# A target bulk modulus among crystals of space group P3m1

We look among 12 crystals of space group P3m1 for one whose bulk modulus is 132 GPa, to within 3 GPa. Each candidate is calculated separately with MACE-MPA-0+D3(BJ) in MACE. Earlier calculations give the mean nearest-neighbour distance for each candidate, as follows.

```
candidate,mean nearest-neighbour distance (Å)
GaAlSb2,2.6540
Zn3Cd3Se5S,2.4887
GaAlP2,2.3621
Sn2Se3S,2.6747
Be3Cd3Se5S,2.3224
TiSn3Se5S3,2.6078
GaAlAs2,2.4572
In6SbAs2P3,2.5921
GaInP2,2.4130
Ga2Tl2TeSe3,2.6317
In2TeSe,2.7534
Ga2BiN3,2.0495
```

In earlier results for crystals of space group P3m1, mean nearest-neighbour distance and bulk modulus mostly move in opposite directions: a larger mean nearest-neighbour distance, a lower bulk modulus. That tells us where to look. We start with GaInP2, which gives 74 GPa. Below target. Next is Be3Cd3Se5S, with a smaller mean nearest-neighbour distance of 2.3224 Å. Result: 64 GPa. The result for Be3Cd3Se5S moved away from the target, against the rule of thumb. So the mean nearest-neighbour distance is not all that counts. The search goes on. Since that is too low, we pick a crystal with a smaller mean nearest-neighbour distance, namely Ga2BiN3 at 2.0495 Å. It gives 133 GPa. So this is the crystal we were looking for.